### Target work function within a set of films with (110) faces

Goal: find which of 12 films with (110) faces has a work function of 4.78 eV, within 0.02 eV. Candidates are calculated one at a time with PBEsol in VASP.

Earlier calculations give the following mean nearest-neighbour distance for the candidates:

| candidate | crystal structure | film | mean nearest-neighbour distance (Å) |
|---|---|---|---|
| ZnFeNi2(110) | Pmmm | 6.1 Å | 2.4244 |
| Fe2Ni(110) | I4/mmm | 5.2 Å | 2.4244 |
| ZrAu2(110) | – | 10 Å, Au at the surface | 2.8560 |
| TiWSi4(110) | F222 | 6.1 Å | 2.4443 |
| AlFe2Co(110) | P4/mmm | 7.7 Å | 2.3888 |
| GaN(110) | – | 8 Å, Ga at the surface | 2.0342 |
| Al2CoNi(110) | P4/mmm | 8.0 Å | 2.4170 |
| NaBi(110) | P4/mmm | 14.4 Å | 3.2653 |
| WMo6(110) | C2/m | 8.6 Å | 2.5879 |
| AlCu(110) | P4/mmm | 10.0 Å | 2.5556 |
| Fe2Ni3Pt(110) | P4/mmm | 7.3 Å | 2.4288 |
| NiO(110) | rock salt | 4.4 Å | 1.9527 |

Among films with (110) faces, a larger mean nearest-neighbour distance has mostly gone with a smaller work function in earlier results, and the choice follows this.

GaN(110) comes first and gives 4.75 eV.

Too low. We move to a smaller mean nearest-neighbour distance and take NiO(110) (1.9527 Å), which gives 4.77 eV.

That matches the target of 4.78 eV, so this crystal is the one sought. The search ends after two runs.